Which of 10 crystals that contain gallium has a bulk modulus of 68 GPa, within 4 GPa? We calculate the bulk modulus for one candidate at a time, with MACE-MPA-0 in MACE. We already have the mean nearest-neighbour distance for all candidates from earlier calculations. They are listed below.

| candidate | mean nearest-neighbour distance (Å) |
|---|---|
| GaBiTe3 (C2/m) | 2.8669 |
| GaInCu2O4 (C2/m) | 1.9209 |
| LiGaAsI (R3m) | 2.5620 |
| AlGaIn5N7 (R3m) | 2.0699 |
| Al2Ga2SbAs2P (Cm) | 2.4485 |
| GaB3SbAs3 (Ima2) | 2.1737 |
| ScAlGa2N4 (R3m) | 2.1221 |
| GaIn2Cu3O6 (P-3m1) | 1.9327 |
| Ga5As4P (I-4m2) | 2.4579 |
| Li4GaIn2As (R-3m) | 2.7652 |

Earlier results for crystals that contain gallium show a pattern. Those with a larger mean nearest-neighbour distance mostly have a lower bulk modulus. We use this to choose the next candidate. Our first choice is ScAlGa2N4. The calculated bulk modulus is 218 GPa. The result is too high. A crystal with a larger mean nearest-neighbour distance should help. We choose Li4GaIn2As, at 2.7652 Å, and get 38 GPa. Linear estimate puts the mean nearest-neighbour distance at about 2.6580 Å, so LiGaAsI (2.5620 Å) is next. It gives 31 GPa. The result for LiGaAsI moved away from the target, against the rule of thumb. So the mean nearest-neighbour distance is not all that counts. We continue the search. To raise the result, we choose a crystal with a smaller mean nearest-neighbour distance, Ga5As4P at 2.4579 Å, which gives 69 GPa. So this is the crystal we were looking for.